Looking among crystals of two elements for a given Young's modulus

Target: a Young's modulus of 211.34 GPa (tolerance 20.00 GPa) among 14 crystals of two elements. I run PW91 in VASP 6.6.1 on one candidate after another.

Table of volume per atom for the candidates, taken from earlier calculations:

```
candidate           volume per atom (Å³)
Li3Au (Fm-3m)                      15.69
YCd3 (Fm-3m)                       23.22
InAs (zinc blende)                 29.59
GeSn (zinc blende)                 30.15
SiGe (NiAs type)                   18.58
CuI (zinc blende)                  28.06
HfRu (CsCl type)                   17.09
SiC (zinc blende)                  10.51
TiRu (CsCl type)                   14.63
HgS (zinc blende)                  27.07
AlN (NiAs type)                     8.61
MgAu (CsCl type)                   18.07
ScN (rock salt)                    11.51
Li3Zn (Fm-3m)                      16.46
```

My choice follows earlier results for crystals of two elements, in which a larger volume per atom mostly came with a lower Young's modulus. Run 1 is HfRu, giving 247.23 GPa. Too high. I switch to a larger volume per atom, choosing SiGe at 18.58 Å³: 69.33 GPa. A straight line through the last two results puts the target at a volume per atom of about 17.39 Å³. Of the candidates left, MgAu is nearest (18.07 Å³), and it gives 79.42 GPa. Stopping the search. The rule I followed, together with the results so far, points to a volume per atom between 17.09 Å³ and 18.07 Å³ for the crystal I am after. I have no untried candidate in that window. Of everything I computed, HfRu came closest, at 247.23 GPa.